Sought: a crystal among 12 crystals that contain lithium whose mean nearest-neighbour distance is 2.6385 Å, within 0.0400 Å. The mean nearest-neighbour distance is obtained with PBE+D3 in CP2K 2026.2, for one candidate at a time.

Below, the mean atomic mass, already known for every candidate, is listed.

| candidate | mean atomic mass (u) |
|---|---|
| LiIn2AgTe4 (I-4) | 106.9 |
| LiSbSe2 (R-3m) | 71.7 |
| LiIn (R-3m) | 60.9 |
| NaLi2AgS2 (P-4m2) | 34.8 |
| LiGaSe2 (P-3m1) | 58.7 |
| LiP2HO6 (R32) | 16.6 |
| Li3Zn (Fm-3m) | 21.5 |
| BaLiBi (P-62m) | 117.8 |
| LiAlCl4 (P-4m2) | 29.3 |
| LiAgS (half-Heusler) | 49.0 |
| Li7Cu2N3 (R-3m) | 18.1 |
| Li3Mg (Fm-3m) | 11.3 |

In the earlier results for crystals that contain lithium, the mean nearest-neighbour distance was mostly larger for crystals whose mean atomic mass is higher. This trend guided the order in which candidates were examined.

The first candidate is BaLiBi, and its mean nearest-neighbour distance comes out as 3.3295 Å. The last value lies above the target. Moving to a lower mean atomic mass, LiIn (60.9 u) is calculated, and 3.0067 Å is obtained. With the result too high, NaLi2AgS2 is taken next, as its mean atomic mass of 34.8 u is lower. It gives 2.5953 Å. The last value lies below the target. Moving to a higher mean atomic mass, LiAgS (49.0 u) is calculated, and 2.5577 Å is obtained. The result for LiAgS does not follow the rule of thumb and lies further from the target. Other factors besides the mean atomic mass evidently play a part. The search continues. Since the value is too low, a candidate with a higher mean atomic mass is chosen. LiGaSe2 (58.7 u) gives 2.6527 Å. The target of 2.6385 Å is matched within the tolerance by this crystal, and the search was closed after five runs.